At which biaxial strain in the (10-10) plane does the minimum direct gap of Li6AsP (P-6m2) reach 1.922 eV, within 0.030 eV? Calculations with PBEsol in FLEUR MaX-R8.1 answer this question. All calculations use structures relaxed beforehand with PBE. Runs are restricted to 0, +1.5, +3 and +4.5 %, and no intermediate settings can be computed.

With the first setting, +1.5 %, the value is 1.722 eV.
One run leaves the direction open, and the value is too low. The second run, at 0 %, gives 1.913 eV.
With this, the search is complete after two runs.